For LaYGeI2 (R3m), the biaxial strain in the (0001) plane is varied until the calculated band gap equals 0.328 eV within 0.010 eV. All runs use LDA in Quantum ESPRESSO 7.5. All structures had first been relaxed using PBE+D3(BJ), and these calculations start from the relaxed geometries. Calculations are available only at the settings 0, +1, +2 and +3 %.

A first calculation at +1 % gives a value of 0.257 eV. A second point is needed, as the value is too low but one run cannot show which way to go. At +3 %, the result is 0.392 eV. A straight line through the last two runs reaches the target at about +2.1 %. The nearest available setting is +2 %, which gives 0.326 eV. That result is within the tolerance, and the search is complete after three runs.